# Finding a crystal of chosen change in volume per atom among point defects in crystals that contain sulfur

The aim is to find, among 15 point defects in crystals that contain sulfur, one with a change in volume per atom of -0.46 %, to within 0.10 %. The change in volume per atom is calculated with PBE+D3(BJ) in the unnamed plane-wave code, one candidate at a time.

Earlier calculations supply the distance to the site's neighbours for the candidates, tabulated here.

```
candidate,crystal structure,defect,mean distance to neighbours (Å)
WMoSeS3,P3m1,"Fe-doped, cell of 24 atoms",2.3343
Pt2TeSeS2,Pm,25% As,2.5110
Al2Ga2Se3S,P3m1,"Bi-doped, cell of 48 atoms",2.7356
NbSnSeS3,P3m1,8.33% Cl,2.7263
Ga3InS4,P3m1,"Cd-doped, cell of 32 atoms",2.5209
TaMoSe2S2,P-6m2,"As-doped, cell of 24 atoms",2.5976
Nb2SeS3,P3m1,25% Ta,2.5259
WS2,R3m,4.17% Sb,2.7272
Hf2TeSe2S,P3m1,25% I,2.9177
MoSeS,P-6m2,"Nb-doped, cell of 24 atoms",2.4473
LiTi3S6,P-3m1,"V-doped, cell of 40 atoms",2.4062
ZrHf2Se5S,P3m1,"Sc-doped, cell of 63 atoms",2.6848
TaSnSe2S2,Pm,"Cl-doped, cell of 24 atoms",2.7696
Al4TeSeS2,P3m1,"Ge-doped, cell of 32 atoms",2.5996
W3MoTe4S4,Pm,"P-doped, cell of 24 atoms",2.4200
```

For point defects in crystals that contain sulfur, earlier data link a larger distance to the site's neighbours to a larger change in volume per atom in most cases, and this steers the selection. The search starts with Nb2SeS3 with 25% Ta, which gives 0.18 %. That is too high. The next candidate has a smaller distance to the site's neighbours: Nb-doped MoSeS (2.4473 Å), which gives 0.44 %. Contrary to the rule of thumb, the result for Nb-doped MoSeS moves away from the target, so the distance to the site's neighbours is only a rough guide. The search continues. As the value is above the target, Fe-doped WMoSeS3 is chosen next for its smaller distance to the site's neighbours of 2.3343 Å. It yields -0.49 %. This crystal is the one sought, and the search ends.